### Which of the crystals of space group R3m has the wanted minimum direct gap

Among 11 crystals of space group R3m, we look for one with a minimum direct gap of 0.68 eV, to within 0.07 eV. Each candidate is calculated in turn with LDA, using SIESTA.

Earlier calculations give the mean nearest-neighbour distance of each candidate, as listed below.

| candidate | mean nearest-neighbour distance (Å) |
|---|---|
| Si6GeSn | 2.394 |
| Sc2Ga2InN5 | 2.174 |
| TaSbC2 | 2.082 |
| SiPbC2 | 1.968 |
| Ga5AsP4 | 2.353 |
| Y2ScGaN4 | 2.271 |
| MgCdTeS | 2.534 |
| Si3Ge5 | 2.398 |
| Al5AsP4 | 2.364 |
| In5AsP4 | 2.540 |
| ScGeBiTe4 | 2.926 |

For crystals of space group R3m, earlier results suggest that where the mean nearest-neighbour distance is larger, the minimum direct gap is mostly smaller. That points us toward the next candidate.

1. We start with Sc2Ga2InN5, which gives 2.10 eV.
2. Since the value is too high, we pick a candidate with a larger mean nearest-neighbour distance. That is In5AsP4, at 2.540 Å, which yields 0.39 eV.
3. Treating the last two results as lying on a straight line, we expect the target near a mean nearest-neighbour distance of 2.478 Å. We take MgCdTeS, whose mean nearest-neighbour distance of 2.534 Å is closest, and get 0.60 eV.
4. Since the value is too low, we pick a candidate with a smaller mean nearest-neighbour distance. That is Si3Ge5, at 2.398 Å, which yields 0.65 eV.

With this crystal the target of 0.68 eV is met, and the search ends after four runs.